For PbCO3 (Pnma), the density depends on the biaxial strain in the (001) plane. Runs with PBE in CP2K 2026.2 are used to find where it equals 6.27 g/cm³, within 0.01 g/cm³. The available runs are limited to -1, 0, +1 and +2 %.

Starting at 0 %, we obtain 6.21 g/cm³.

The value so far is too low. It is known that stretching a crystal usually lowers its density. The next setting is therefore -1 %, on the side this points to. It gives 6.27 g/cm³. The tolerance is satisfied. The search therefore ends.